### Selecting from crystals of space group R-3m that contain tellurium by maximum zone-centre phonon frequency without LO shift

Among 9 crystals of space group R-3m that contain tellurium, one with a maximum zone-centre phonon frequency without LO shift of 242.83 cm⁻¹ is sought. The tolerance is 4.00 cm⁻¹. Candidates are calculated one after another with r2SCAN+rVV10 in the unnamed code. Each candidate appears below with its known mean atomic mass.

| candidate | mean atomic mass (u) |
|---|---|
| SnSb2Te4 | 124.7 |
| Sc2PbTe4 | 115.4 |
| Sc2SnTe4 | 102.7 |
| CdPbTe2 | 143.7 |
| PbAs2Te2O2 | 92.0 |
| PbAs2Te2S2 | 96.6 |
| Bi2Te2S | 141.0 |
| GeBi2Te4 | 143.0 |
| PbAs2Te2Se2 | 110.0 |

Among crystals of space group R-3m that contain tellurium, a higher mean atomic mass mostly goes with a lower maximum zone-centre phonon frequency without LO shift. The search uses this to pick candidates.

A first calculation for PbAs2Te2Se2 yields a maximum zone-centre phonon frequency without LO shift of 213.80 cm⁻¹. Too low a value calls for a lower mean atomic mass. The next candidate is PbAs2Te2S2, at 96.6 u. The result is 255.48 cm⁻¹. The last two results define a straight line. It reaches the target at a mean atomic mass of about 100.7 u. Sc2SnTe4 is nearest among those left, at 102.7 u, and it gives 241.88 cm⁻¹. This value is close enough to the target. No further crystal is checked.